A target minimum direct gap among crystals of space group P6_3/mmc

This search covers 10 crystals of space group P6_3/mmc. The goal is a minimum direct gap of 0.90 eV, within 0.10 eV. Each candidate is calculated in turn with PBE in the unnamed code.

Below is the mean atomic mass of each candidate, known before the search.

```
candidate,mean atomic mass (u)
Na2Te,57.9
Si,28.1
LiGaO2,27.2
Sr3BAsO3,49.6
ScGa3C3,41.5
LiInO2,38.4
Li2S,15.3
ScInO3,41.6
LiAlO2,16.5
CoAgO2,49.7
```

For crystals of space group P6_3/mmc, earlier data link mean atomic mass and minimum direct gap in opposite directions. A higher mean atomic mass mostly comes with a smaller minimum direct gap. The search follows this link.

Candidate one is ScGa3C3. Its calculated minimum direct gap is 1.51 eV. The last result is too high. A higher mean atomic mass should help, so Sr3BAsO3 (49.6 u) is calculated. It gives 2.11 eV. Sr3BAsO3 did not follow the tendency. Its result is further from the target. The mean atomic mass is not the whole story, and the search goes on. Since the value is above the target, the next candidate has a higher mean atomic mass: Na2Te at 57.9 u, giving 0.96 eV. The result is within the tolerance of the target. This crystal is the answer, found after three runs.